Selecting a crystal from crystals that contain zinc by its minimum optical phonon frequency

Among 11 crystals that contain zinc, I look for one whose minimum optical phonon frequency is 119 cm⁻¹ within 5 cm⁻¹. Each candidate gets its own PBE+D3(BJ) calculation in GPAW. I list below the known volume per atom of the candidates, as obtained in earlier calculations.

```
candidate  structure  volume per atom (Å³)
ZnSnN2           R3m                13.636
ZnCdAsBr         R3m                28.491
ZnSnO2          I4mm                16.098
ZnGeN2           R3m                11.710
ZnCd2I6        P-3m1                34.197
ZnSe          P6_222                20.321
ZnCdSe2         P3m1                25.396
ZnCdAsI         P3m1                29.152
ZnSiN2           R3m                10.528
ZnBeS2          P3m1                16.703
ZnCdCl4         C2/m                22.968
```

The choice follows what earlier results show for crystals that contain zinc, namely that the minimum optical phonon frequency tends to fall as the volume per atom rises.

The first candidate is ZnSnN2, with a minimum optical phonon frequency of 91 cm⁻¹.

Below the target. A crystal with a smaller volume per atom comes next, ZnSiN2 with 10.528 Å³, giving 162 cm⁻¹.

The straight line through the last two results crosses the target at a volume per atom near 12.410 Å³. The nearest candidate still open is ZnGeN2, with 11.710 Å³, and its result is 118 cm⁻¹.

The result lies within the tolerance, so this crystal is the one sought.